Identification of a crystal with a specified volume per atom among crystals that contain nitrogen

Among 16 crystals that contain nitrogen, one with a volume per atom of 13.059 Å³, within 0.200 Å³, is sought. The volume per atom is calculated for one candidate at a time at the SevenNet-0+D3(BJ) level with SevenNet 0.13.0.

For every candidate, the mean atomic mass is already available and is listed below.

```
candidate,structure,mean atomic mass (u)
Si2N2O,Cmc2_1,20
GaN,rock salt,42
GaAlN2,P3m1,31
Sn3N4,I-43d,59
HfTiN2Cl2,P2_1/m,54
Y3Ga2In3N8,Cm,54
Sc6InN7,Immm,34
Sc6GaN7,Immm,31
SiSnN2O,Cc,38
ZnSnN2,P2_1/c,53
Be2SiSnN4,Ama2,28
YScInN3,Cmmm,48
Ge3N4,P6_3/m,39
ZnGeN2,R3m,42
GaN,wurtzite,42
LiNO3,R-3c,14
```

For crystals that contain nitrogen, it is known from earlier results that the volume per atom is mostly larger where the mean atomic mass is higher. This relation is applied when candidates are chosen.

1. The first candidate, Ge3N4, yields a volume per atom of 12.480 Å³.
2. The value falls short of the target, so a candidate with a higher mean atomic mass is chosen. For ZnGeN2 (42 u), 11.674 Å³ is obtained.
3. For ZnGeN2, the deviation from the target increases rather than decreases, which shows that the mean atomic mass is not all that matters. The search proceeds. A higher mean atomic mass is sought next because the value is too low, and YScInN3, with a mean atomic mass of 48 u, gives 12.942 Å³.

This crystal is therefore the one sought, and the search was ended after three runs.